Which of 13 crystals that contain tellurium has a mean nearest-neighbour distance of 2.848 Å, within 0.030 Å? Candidates are calculated one after another with SevenNet-0 in SevenNet.

For every candidate the mean atomic mass is already available:

<table>
<tr><th>candidate</th><th>mean atomic mass (u)</th></tr>
<tr><td>FeCu2SiTe4 (Fmm2)</td><td>90</td></tr>
<tr><td>Li2Zn3Te4 (P-43m)</td><td>80</td></tr>
<tr><td>LiTaTe2 (P6_3/mmc)</td><td>111</td></tr>
<tr><td>NiPdTeSe (P3m1)</td><td>93</td></tr>
<tr><td>Zn5Te2Se2S (R3m)</td><td>77</td></tr>
<tr><td>MgZnTe2 (P3m1)</td><td>86</td></tr>
<tr><td>ZnCd2Hg2Te5 (R3m)</td><td>133</td></tr>
<tr><td>GeSb2Te2Se2 (I-4m2)</td><td>104</td></tr>
<tr><td>NaTe2O6 (Fd-3m)</td><td>42</td></tr>
<tr><td>Cd3PbTe4 (R3m)</td><td>132</td></tr>
<tr><td>FeTeO4F (C2/c)</td><td>38</td></tr>
<tr><td>MgZnTe2 (P4/mmm)</td><td>86</td></tr>
<tr><td>PdTe2 (CdI2 type)</td><td>121</td></tr>
</table>

The choice is guided by earlier results for crystals that contain tellurium: those with a higher mean atomic mass mostly have a larger mean nearest-neighbour distance. For NaTe2O6, the first candidate, the calculation gives 2.121 Å. The value is below the target. A candidate with a higher mean atomic mass, LiTaTe2 at 111 u, gives 2.854 Å. Here the crystal that was looked for is found, and no further candidates are needed.